The aim is to find the share of Cd replaced by Mg at which Cd3Se2S (Cmc2_1) attains a mean nearest-neighbour distance of 2.583 Å, to within 0.005 Å. Calculations with r2SCAN in VASP 6.6.1 provide the answer. Runs are available at 0, 33.3, 66.7, 83.3 and 100 % and at no other settings.

The first run, at 66.7 %, gives 2.504 Å.

The value lies below the target. One run alone does not reveal the direction, so we try 100 % next and obtain 2.491 Å.

Going the wrong way with the last step, we try 33.3 % on the other side instead and find 2.520 Å.

A further step in the same direction, to 0 %, follows and gives 2.585 Å.

This meets the target of 2.583 Å within the tolerance, so no further runs are needed.

Between the runs, an interpolation places the exact value of 2.583 Å at about 1.0 %.